At what share of Sb replaced by Au does the density of states near the Fermi level of Sb (R-3m) reach 0.236 states/eV per atom, to within 0.010 states/eV per atom? We answer this with calculations using r2SCAN+SOC in the unnamed code. Before these calculations, the structures were relaxed with r2SCAN, a different method. The setting cannot be varied freely here, because results can be obtained at 0, 1.85, 3.12 and 6.25 % and at no other values.

Our first run is made at 6.25 %, and it gives 0.377 states/eV per atom. With the first setting taken from one end of the range, the value it gives is too high, and so the search can only continue in one direction. Moving on to 3.12 %, we obtain 0.276 states/eV per atom. If the last two results are joined by a straight line, the target falls at about 1.9 %. We calculate at 1.85 %, the available setting nearest to it, and get 0.235 states/eV per atom. The result is within the tolerance of the target, so we stop here, having made three runs.